Search of films that contain gallium for a wanted ionisation energy

Calculations with PBEsol in VASP were used to find, among 11 films that contain gallium, one whose ionisation energy is 5.492 eV, within 0.030 eV. One candidate was calculated at a time.

From earlier calculations, the following values of mean nearest-neighbour distance are available for the candidates:

| candidate | crystal structure | film | mean nearest-neighbour distance (Å) |
|---|---|---|---|
| GaIn3N4(10-10) | – | 12 Å, Ga at the surface | 2.0361 |
| Ga2AsP(100) | P-4m2 | 13.7 Å | 2.3779 |
| Ga3In2SbAs4(100) | I-4m2 | 8.4 Å | 2.5176 |
| GaInP2(11-20) | R3m | 8.0 Å | 2.3830 |
| AlGaSbAs(11-20) | R3m | 4.2 Å | 2.4606 |
| GaInAsN(11-20) | P3m1 | 5.6 Å | 2.0732 |
| Ga2In3As2P3(11-20) | R3m | 8.2 Å | 2.4406 |
| GaAlN2(100) | Pca2_1 | 10.9 Å | 1.8536 |
| AlGa2InSb4(11-20) | P3m1 | 6.6 Å | 2.6669 |
| AlGaAsN(11-20) | P3m1 | 3.6 Å | 1.9592 |
| GaN(10-10) | wurtzite | 8.3 Å | 1.8722 |

Earlier results for films that contain gallium show that those with a larger mean nearest-neighbour distance mostly have a lower ionisation energy, and this was used to guide the choice of candidates.

1. The first calculation was done for GaInAsN(11-20) and gave an ionisation energy of 5.147 eV.
2. Too low a result was obtained, and the next candidate, GaAlN2(100), was picked for its smaller mean nearest-neighbour distance of 1.8536 Å. Its result is 5.734 eV.
3. From a straight line through the last two results, a mean nearest-neighbour distance of about 1.9441 Å would be needed. AlGaAsN(11-20), with 1.9592 Å, is the closest of those left and gave 5.517 eV.

With this value the target of 5.492 eV is reached within the tolerance, and this crystal was taken as the answer after three runs.